The aim is to identify, among 8 crystals that contain tantalum, one with a Debye temperature of 498.6 K (within 6.0 K), calculating candidates one after another with MACE-MPA-0 in MACE 0.3.16. The mean atomic mass is already known for every candidate and is listed below.

| candidate | mean atomic mass (u) |
|---|---|
| Ta2Co7Mo4 (R3m) | 89.1 |
| Ta3GaRu2 (P4/mmm) | 135.8 |
| TaNb2C3 (P-3m1) | 67.1 |
| TaNbCu2O6 (R-3) | 49.7 |
| Sc2TaNbO8 (P2) | 41.0 |
| Ta4NbVN6 (P3) | 79.3 |
| TaW7 (Cmmm) | 183.5 |
| ZrTaNb5N7 (Cm) | 59.6 |

Since, for crystals that contain tantalum, a higher mean atomic mass has mostly been found together with a lower Debye temperature, this trend served as a guide for the choice.

The first candidate is TaW7, with a calculated Debye temperature of 355.7 K.

Below target. Next is Ta3GaRu2, chosen for its lower mean atomic mass (135.8 u), with the result 300.5 K.

Against the expectation from the mean atomic mass, Ta3GaRu2 moves the result away from the target, showing that other factors matter as well. Since the value is below the target, the next choice is Sc2TaNbO8, whose mean atomic mass is lower at 41.0 u. The result is 494.8 K.

Hence this crystal is the one being looked for, and no further candidates need to be examined.